Among 14 crystals of three elements, the search is for a crystal with a density of 5.750 g/cm³, within 0.200 g/cm³, and the candidates are taken one by one and calculated with PET-OMat-S+D3(BJ) using UPET. For all candidates the mean atomic mass is known in advance, as the following table shows.

| candidate | structure | mean atomic mass (u) |
|---|---|---|
| BiSb3Te6 | R3m | 134.0 |
| K3Na2Cl5 | Immm | 34.1 |
| GaIn2N3 | I-4m2 | 56.9 |
| Al2InN3 | P3m1 | 35.1 |
| Si3Ge3N8 | C2 | 29.6 |
| Hg2SeS | Pmn2_1 | 128.1 |
| V2Cd2O7 | Fd-3m | 39.9 |
| Ca6SeS5 | P-62m | 40.0 |
| SrSbSe3 | R-3 | 89.3 |
| Al2Ga3P5 | R3m | 41.8 |
| Ge3Sn3N8 | P-6 | 49.0 |
| W4Se5S3 | Cm | 102.2 |
| YScN2 | P4/mmm | 40.5 |
| Sc2GaN3 | P-3m1 | 33.6 |

Among crystals of three elements, a higher mean atomic mass has mostly gone together with a higher density in earlier results, which provides a guide for the search.

For the first candidate, Ca6SeS5, the result is 2.862 g/cm³.

Because the value is below the target, W4Se5S3 is tried next, since its mean atomic mass of 102.2 u is higher. It returns 8.894 g/cm³.

The result is too high, so a candidate with a lower mean atomic mass is needed, and YScN2, at 40.5 u, gives 5.209 g/cm³.

The last two results, joined by a straight line, point to a mean atomic mass of about 49.6 u. The search therefore continues with Ge3Sn3N8, whose mean atomic mass of 49.0 u is the closest among those left, and obtains 5.726 g/cm³.

This crystal is therefore the one that was sought, and the search ends here.